The question is which pressure brings the bulk modulus of InI (Cmcm) to 27 GPa, within 1 GPa. Calculations with PBEsol in VASP answer it. The available settings are 0, 1, 2, 3 and 4 GPa. No others can be run.

At 0 GPa, the first result is 21 GPa. The first setting lay at the edge of the range. The resulting value was too low. The search could only continue in one direction. It continued with 2 GPa. The value there is 32 GPa. Fitting a straight line to the last two points puts the target at about 1.1 GPa. The run at 1 GPa, the nearest option, gives 27 GPa. The result lies within the tolerance. No further runs are needed.

The table lists every run described above, in the order made.

| pressure (GPa) | bulk modulus (GPa) |
|---|---|
| 0 | 21 |
| 2 | 32 |
| 1 | 27 |